Minimum direct gap of crystals that contain germanium: search for a target value

This section searches 14 crystals that contain germanium for a minimum direct gap of 1.517 eV, within 0.100 eV. Calculations are done individually with Quantum ESPRESSO 7.5, using LDA.

Values of volume per atom for each candidate, from earlier calculations, are listed below.

| candidate | volume per atom (Å³) |
|---|---|
| Ge3N4 (I-43d) | 11.1 |
| TiPdGe (half-Heusler) | 16.5 |
| Mg2SiGeO6 (R3) | 9.0 |
| Ge2SiN4 (Pm) | 11.5 |
| SiGeN2O (Cm) | 12.6 |
| La2MgGeO6 (R-3) | 11.3 |
| Ge2TeS (Cm) | 22.2 |
| HfGeO4 (I4_1/a) | 10.0 |
| HfPtGe (half-Heusler) | 18.6 |
| Mg2TiGeO6 (R3) | 9.7 |
| HfTiGe2O6 (Fm-3m) | 12.0 |
| Os2Ge3 (P-4c2) | 15.1 |
| TiNiGe (half-Heusler) | 14.2 |
| HfSi4GeN8 (R3m) | 9.2 |

In earlier results for crystals that contain germanium, volume per atom and minimum direct gap mostly change in opposite directions. Candidates are chosen accordingly. For Mg2SiGeO6, the first candidate, the calculated minimum direct gap is 5.101 eV. Too high. Moving to a larger volume per atom, the next run is HfPtGe (volume per atom 18.6 Å³), with a result of 1.353 eV. Below target. Next is TiPdGe, with a smaller volume per atom (16.5 Å³). Result: 1.546 eV. This meets the target of 1.517 eV, so the search ends with this crystal after three runs.